We're looking through 10 crystals of three elements for a band gap of 2.47 eV, with a tolerance of 0.20 eV. The band gap of each candidate is calculated with LDA in SIESTA as we go. Before any of these calculations, the crystal structures had been relaxed with PBEsol, which is another method.

The table gives the mean atomic mass for all the candidates, known beforehand.

\begin{tabular}{lrr}
\hline
candidate & structure & mean atomic mass (u) \\
\hline
GeSnO3 & cubic perovskite & 47.87 \\
FePdB & Ima2 & 57.69 \\
Al2InAs3 & I-4m2 & 65.59 \\
YTaO4 & P-4m2 & 55.64 \\
NaAgCl2 & R-3m & 50.44 \\
TiNbCo4 & F-43m & 62.75 \\
Y2InN3 & Immm & 55.78 \\
NiRuSi4 & R-3m & 45.35 \\
HfSiO4 & I-4m2 & 45.10 \\
K3ZnCl5 & I4/mcm & 39.99 \\
\hline
\end{tabular}

Earlier results for crystals of three elements show that those with a higher mean atomic mass mostly have a smaller band gap, so we use that to choose.

Our first calculation is for HfSiO4, which comes to 3.91 eV. The value is too high. A crystal with a higher mean atomic mass is taken next, NaAgCl2 (50.44 u), and gives 2.46 eV. That matches 2.47 eV, so the search ends here after two runs.